### Finding the thickness of a hydrogen-capped film with (110) faces that gives SiC (zinc blende) a chosen band gap

The aim is to find the thickness of a hydrogen-capped film with (110) faces at which the band gap of SiC (zinc blende) reaches 1.697 eV, within 0.030 eV. Calculations with PBEsol in GPAW 26.7.0 answer this. The crystal structures had been relaxed with PBE before these calculations. Only the settings 6.2, 7.8, 9.3 and 10.9 Å are accessible in the calculations.

A first calculation is made at 7.8 Å. It yields 1.946 eV. This value is too high. A single run does not show which way to go, so a second run is made at 10.9 Å. It gives 1.690 eV. The result meets the target of 1.697 eV within the tolerance. No further run is needed, and the search ends after two runs.